# Zr3HfO8 (Amm2): the biaxial strain in the (001) plane required for a prescribed effective electron mass

To determine at which biaxial strain in the (001) plane the effective electron mass of Zr3HfO8 (Amm2) comes to 0.88 mₑ (within 0.01 mₑ), we performed a series of PBE calculations with VASP. Runs can be carried out only at -3, -2, -1 and 0 %, with no intermediate settings.

Starting at 0 %, we obtain 0.86 mₑ. With the first run placed at one end of the range of settings and its result too low, all remaining candidates lie on a single side. Among them, -1 % comes next, and it gives 0.88 mₑ. The value is within the tolerance, which ends the search.